This study addressed the pressure required for a change in volume per atom of -6.02 % in Y2GaInO6 (P-6m2), within 0.30 %. The change in volume per atom was calculated with PBEsol using VASP. Only the settings 4, 8, 12 and 16 GPa were available for the calculations.

We started at 16 GPa and obtained -7.91 %. With the first result too low at an end of the available range, all remaining candidates lay on a single side. 8 GPa was tried next and gave -4.37 %.

Drawing a straight line through the last two points gave an estimate of about 11.7 GPa. The nearest available setting was 12 GPa, which gave -6.22 %. With this value within the tolerance, the search ended.